For Si3Ge2 (Cm), the formation energy should come to 0.18 eV/atom, within 0.01 eV/atom. Calculations with PBEsol in VASP determine the share of Ge replaced by C needed. Calculations are available only at the following settings: 0, 25, 50, 75 and 100 %.

The search begins at 75 %, with a result of 0.27 eV/atom. The value is above the target, but the direction is not yet known, so we try 50 %. This gives 0.21 eV/atom.

The last step went the right way but not far enough, so 25 % comes next. It gives 0.16 eV/atom. No available setting reaches the tolerance. The results for 25 % and 50 %, which are neighbours, lie on either side of the target of 0.18 eV/atom. Choosing the closer one gives 25 % with 0.16 eV/atom. On a straight line between them the target lies at about 35 %.